The task is to determine the biaxial strain in the (11-20) plane at which the maximum zone-centre phonon frequency without LO shift of V2MnCoAs2 (R3m) reaches 367.60 cm⁻¹, within 2.00 cm⁻¹. This is addressed by calculations with PET-OMat-S in UPET. Calculations are available only at the following settings: -4.5, -3, -1.5 and 0 %.

At 0 %, the initial run gives 321.40 cm⁻¹. The opening run was placed at the end of the range and returned a value below the target. This leaves candidate settings on one side only. The run at −1.5 % follows and yields 334.56 cm⁻¹.

Drawing a straight line through the two most recent results gives an estimate of about −5.3 %. At −4.5 %, the nearest setting available, the value is 367.73 cm⁻¹. This satisfies the tolerance, and the search is concluded.